Calculations with PET-MAD-S 1.6 in UPET 0.3.1 were performed for one candidate at a time, to identify which of 9 crystals of four elements has a mean nearest-neighbour distance of 2.626 Å within 0.020 Å.

For all candidates, the mean atomic mass is already known and is given in the following table.

| candidate | structure | mean atomic mass (u) |
|---|---|---|
| Y2GaIn3N6 | Cm | 56.3 |
| K2ZnCl2F2 | I4/mmm | 36.1 |
| TaNbSiGe | Pmmm | 93.6 |
| Zn6CdHgS8 | P3m1 | 60.1 |
| V2CoNiSi8 | R3m | 37.0 |
| Ga2In2AsP3 | Pmm2 | 67.1 |
| Ta2NbWC4 | R3m | 85.8 |
| MgCdHgSe3 | P3m1 | 95.7 |
| SrBIF4 | F-43m | 43.0 |

Earlier results for crystals of four elements show that those with a higher mean atomic mass mostly have a larger mean nearest-neighbour distance. This trend guided the choice of candidates.

The search starts with Y2GaIn3N6, which gives 2.109 Å. To raise the result, a candidate with a higher mean atomic mass was selected: MgCdHgSe3, with 95.7 u. It gives 2.622 Å. With this result within the tolerance, the search is complete. It required two runs.